## Setting the volume per atom of CoRuSi4 (R-3m) by varying the pressure

Using PBEsol in VASP, we search for the pressure at which the volume per atom of CoRuSi4 (R-3m) equals 12.434 Å³, give or take 0.060 Å³. Since calculations could be done at 0, 5, 10 and 20 GPa only, the question must be answered among these values.

A first calculation at 0 GPa yields 13.613 Å³. With the value too high, the relevant fact is that pressure lowers the volume per atom. Accordingly the next run uses 10 GPa, giving 12.974 Å³. Drawing a straight line through the last two results, we expect the target near 18.5 GPa. We therefore run at 20 GPa, the closest available setting, and obtain 12.470 Å³. The result is therefore acceptable and no further runs are needed.